We search for the biaxial strain in the (0001) plane that brings the band gap of Ga5As4P (R3m) to 0.689 eV. The tolerance is 0.010 eV. All runs use TPSS in VASP. Structure relaxation was done separately, with r2SCAN. Runs are possible only at 0, +0.5, +1 and +1.5 %.

At +1.5 %, the first run yields 0.597 eV.

The first run at an extreme setting gave a value that was too low. This leaves settings on one side only. We therefore try +1 %. The result is 0.687 eV.

This is close enough to the target of 0.689 eV. The search is complete.